## Finding the share of Ti replaced by Pd at which TiO2 (I4_1/amd) reaches a target lattice parameter c

To locate the share of Ti replaced by Pd at which TiO2 (I4_1/amd) attains a lattice parameter c of 9.642 Å within 0.010 Å, we performed SevenNet-l3i5 calculations in SevenNet at several settings. Runs are available at 0, 5.56, 10 and 25 % and at no other setting.

The first run, at 5.56 %, gives 9.689 Å.

The first value is above the target, and to learn which direction to take, we perform a second run at 0 %, where the result is 9.715 Å.

From a straight line through the last two points, the target should lie at about 15.6 %. The closest setting that can be used is 10 %, which yields 9.648 Å.

With this value inside the tolerance, the search is complete after three runs.